Problem: at which strain along [001] under uniaxial stress does the band gap of Ba3SrZr2O8 (Amm2) reach 3.196 eV, within 0.010 eV? Calculations with PBEsol in VASP answer this. Admissible settings: -1.5, 0, +1.5 and +3 %. No intermediate values can be computed.

A first calculation at +1.5 % returns 3.126 eV. The value lies below the target. With only one run, the direction is unknown, so -1.5 % is tried next. It yields 2.942 eV. Fitting a straight line to the last two runs gives roughly +2.6 %. The closest setting is +3 %, where the value is 3.202 eV. This meets the target 3.196 eV within the tolerance. The search ends, having taken three runs.